We want to find the biaxial strain in the (110) plane at which FeCo (CsCl type) has a density of 7.835 g/cm³, give or take 0.020 g/cm³. To get there we run r2SCAN calculations in the unnamed code. The settings we can run are 0, +1.5, +3 and +4.5 %, and those are the only ones available to us.

At 0 %, our first calculation comes out at 8.332 g/cm³. The value so far is too high. We know that stretching a crystal usually lowers its density, so the next setting should be on the side this points to. That is +3 %, and it gives 7.996 g/cm³. A straight line through the last two runs reaches the target at about +4.4 %. The nearest setting we can use is +4.5 %, and it gives 7.840 g/cm³. That is within the tolerance, and the search stops after three runs.